The task is to pick from 10 films that contain cadmium one whose ionisation energy is 7.6 eV, to within 0.1 eV. I run r2SCAN calculations in VASP 6.6.1 for one candidate after another. Earlier calculations give the mean nearest-neighbour distance of each candidate, as listed below.

| candidate | crystal structure | film | mean nearest-neighbour distance (Å) |
|---|---|---|---|
| Cd4HgS5(11-20) | R3m | 6.2 Å | 2.4910 |
| CaCd2P2(11-20) | P-3m1 | 4.3 Å | 2.6260 |
| CdHgTeS(11-20) | R3m | 6.7 Å | 2.5904 |
| ZnCdTe2(11-20) | P3m1 | 6.6 Å | 2.6532 |
| CdGeO3(11-20) | R-3c | 5.3 Å | 1.9163 |
| CdS(11-20) | wurtzite | 4.1 Å | 2.4684 |
| CsCdBr3(10-10) | P6_3/mmc | 6.6 Å | 2.9576 |
| CdP2(010) | Pna2_1 | 8.2 Å | 2.3128 |
| V2CdO6(010) | C2/m | 3.6 Å | 1.7437 |
| CdCl2(001) | Pnnm | 5.8 Å | 2.4568 |

Earlier results for films that contain cadmium show that those with a larger mean nearest-neighbour distance mostly have a lower ionisation energy. I use this to choose the next candidate.

I begin with CdS(11-20) and get an ionisation energy of 6.4 eV. The result is below the target. Next I try CdGeO3(11-20), whose mean nearest-neighbour distance is smaller (1.9163 Å), and obtain 6.4 eV. Too low. I move to a smaller mean nearest-neighbour distance and choose V2CdO6(010) (1.7437 Å), which gives 7.6 eV. That matches the target of 7.6 eV within the tolerance, so I stop here.